Runs with PBE in VASP determine at which biaxial strain in the (100) plane the density of Zn2Be (Amm2) equals 6.033 g/cm³, within 0.008 g/cm³. Only the settings -1, -0.5, 0, +0.5 and +1 % are available for runs.

At 0 %, the first calculation yields 6.117 g/cm³.
The current result is too high, and stretching a crystal usually lowers its density. The next run therefore uses +0.5 % and yields 6.075 g/cm³.
A linear estimate from the last two runs puts the target near +1.00 %. We run at +1 %, the closest available setting, and obtain 6.034 g/cm³.
That is within the tolerance, which ends the search after three runs.

The table below gives each run in turn, in the order in which it was made.

```
strain (%)  density (g/cm³)
0                     6.117
0.5                   6.075
1                     6.034
```